Among 13 crystals that contain zirconium, the question is which has a density of 6.37 g/cm³, within 0.20 g/cm³. To answer it, candidates are calculated in turn with SevenNet-0 in SevenNet 0.13.0. Before the search begins, the mean atomic mass is already available for every candidate, as shown below.

\begin{tabular}{lrr}
\hline
candidate & structure & mean atomic mass (u) \\
\hline
ZrCoAs & P-42m & 75.0 \\
ZrCu & Cmcm & 77.4 \\
ZrAu7Pt & Imm2 & 185.0 \\
Zr2SiN4 & R3m & 38.1 \\
Zr2Hf3N5 & C2/m & 78.8 \\
ZrAl2PbO6 & R32 & 44.8 \\
Zr2NbO6 & Immm & 41.3 \\
ZrFe6Ge6 & P6/mmm & 66.3 \\
ZrHfN2 & C2/m & 74.4 \\
ZrGeSn2O8 & Pmm2 & 44.1 \\
Zr3MoN4 & P-6m2 & 53.2 \\
Zr3Ge3N8 & R-3m & 43.1 \\
Zr2Cr2SiC3 & P3m1 & 43.8 \\
\hline
\end{tabular}

Earlier data on crystals that contain zirconium show a tendency that helps here. Those with a higher mean atomic mass mostly also have a higher density, and the next candidate is chosen accordingly.

We begin with ZrAl2PbO6. Its density comes out as 6.95 g/cm³.

The value is too high. A lower mean atomic mass should help, so Zr2SiN4 (38.1 u) is next. Its result is 5.22 g/cm³.

Since the result lies below the target, we turn to a crystal with a higher mean atomic mass. This is ZrGeSn2O8, at 44.1 u, and it gives 6.35 g/cm³.

That is within the tolerance of the target, and this crystal is the one we wanted.